I searched 10 crystals of three elements for a band gap of 4.89 eV, allowing 0.20 eV either way, calculating one candidate at a time with B3LYP in VASP 6.6.1. Before these calculations, the crystal structures were relaxed with PBE.

The mean atomic mass of each candidate was already known. I list it below.

| candidate | mean atomic mass (u) |
|---|---|
| LaScO3 (P3m1) | 46 |
| CdSiAs2 (I-42d) | 73 |
| HgCdTe2 (P-4m2) | 142 |
| Al3InAs4 (Pm) | 62 |
| TiSn3S8 (R-3m) | 55 |
| TiSiO4 (F-43m) | 23 |
| In2Si2O7 (C2/m) | 36 |
| GaAl3As4 (Pm) | 56 |
| NaCuCl2 (P4/mmm) | 39 |
| Mg3Te2S (I-4m2) | 60 |

I chose candidates using a trend from earlier results for crystals of three elements. Within this group, a higher mean atomic mass is mostly accompanied by a smaller band gap. The first candidate was HgCdTe2. Its band gap came out as 0.85 eV. The result was below the target, so the next run was Al3InAs4, with its lower mean atomic mass of 62 u. It gave 2.23 eV. Too low. I picked TiSiO4 next, with a lower mean atomic mass of 23 u, and obtained 5.93 eV. The last two results place the target at a mean atomic mass of about 34 u on a straight line. Nearest among the remaining crystals is In2Si2O7 (36 u), which gave 4.76 eV. Since this result is within the tolerance, I stopped here. This is the crystal the search was for.